Finding a crystal with a given transverse speed of sound among crystals of space group Imm2 that contain selenium

Which of 14 crystals of space group Imm2 that contain selenium has a transverse speed of sound of 2.111 km/s, to within 0.070 km/s? Calculations with PET-MAD-S 1.6 in UPET, one candidate at a time, answer this. The volume per atom of each candidate is already known from earlier calculations and is listed below.

| candidate | volume per atom (Å³) |
|---|---|
| Zr2SeS | 19.20 |
| Zn2BeSeS2 | 18.68 |
| Al4Cu4Se7S | 21.13 |
| Zn3Te2Se | 26.48 |
| Be4HgSe4S | 18.73 |
| Mg3Se2S | 25.10 |
| Sc4Cu4Se7S | 23.73 |
| In4Cu4Se5S3 | 23.25 |
| Zn3CdHgSe5 | 25.19 |
| Cd3Te2Se | 33.02 |
| Cu2SiSeS2 | 18.54 |
| Be4CdSe4S | 18.59 |
| Mg2Hg3Te4Se | 33.60 |
| CdHg4Se4S | 28.86 |

In earlier work on crystals of space group Imm2 that contain selenium, the transverse speed of sound has generally been lower where the volume per atom is larger, so we pick candidates with that in mind.

1. The search begins with Cd3Te2Se, giving 1.522 km/s.
2. This is below the target, so we move to a crystal with a smaller volume per atom, namely CdHg4Se4S (28.86 Å³), which gives 1.340 km/s.
3. Contrary to the rule of thumb, CdHg4Se4S takes us further from the target. The volume per atom evidently does not decide everything, and we carry on. Since the value is too low, a crystal with a smaller volume per atom comes next. That is In4Cu4Se5S3, at 23.25 Å³, and it yields 2.042 km/s.

This crystal is the one sought, which ends the search after three runs.